### Search over biaxial strain in the (10-10) plane for a set maximum zone-centre phonon frequency without LO shift of BaSi2 (CdI2 type)

Target: a maximum zone-centre phonon frequency without LO shift of 405.31 cm⁻¹ for BaSi2 (CdI2 type), within 0.90 cm⁻¹. To get there, the biaxial strain in the (10-10) plane is changed and each run is calculated in SIESTA 5.4.2 with PBEsol. The available settings are -1.5, -0.75, 0, +0.75 and +1.5 %, and no others can be run.

Beginning with 0 %, the value comes out at 410.80 cm⁻¹.
With the value above target, the next run goes to −1.5 % to see the trend. It gives 422.96 cm⁻¹.
The last two runs, joined by a straight line, put the target near +0.68 %. Next is +0.75 %, the nearest available, with 408.44 cm⁻¹.
On a linear estimate the target lies at about +1.24 %. The closest setting that can be run is +1.5 %: 405.23 cm⁻¹.
This meets the target of 405.31 cm⁻¹. Search ends.